Question: which of 11 crystals that contain vanadium has a band gap of 1.90 eV, within 0.10 eV? The band gap is calculated for one candidate at a time, with PBE+U in GPAW. Before these calculations, all structures had been relaxed using PBEsol.

For each candidate the table gives the mean atomic mass, which is known beforehand.

```
candidate  structure  mean atomic mass (u)
TaNbV2O8        Imm2                  42.0
Li6VPO8           Pm                  15.7
Sr2ScVO6        I4/m                  36.7
BaSrVSbO6      F-43m                  49.4
Ta2NbVSe8       Pmmm                  94.8
VCuTeO        P4/nmm                  64.5
V2Cd2O7         C2/m                  39.9
Li2TaVO6         R-3                  34.2
YVO4        I4_1/amd                  34.0
V2Zn2O7         C2/m                  31.3
SrCaScVO6        I-4                  32.0
```

Guide for the choice: in earlier results for crystals that contain vanadium, a higher mean atomic mass mostly comes with a smaller band gap.

1. Starting with Li2TaVO6, the band gap comes out at 1.74 eV.
2. To bring the value up, SrCaScVO6 is chosen (mean atomic mass 32.0 u, lower). Result: 1.92 eV.

Close enough to 1.90 eV, so this crystal is the answer. Stopped after two runs.